The question for CuI (P4/nmm) is which strain along [110] under uniaxial stress gives a transverse strain of 0.567 % within 0.100 %. Runs with PBE+D3(BJ) in VASP settle it. The available runs cover -2, -1, +1 and +2 % and no other settings.

The first run, at +1 %, gives -0.460 %. The value so far is too low. Since a crystal that is stretched in one direction usually shrinks across it, the next run moves to -1 %. It gives 0.521 %. The result is close enough to 0.567 %, and no further runs are needed.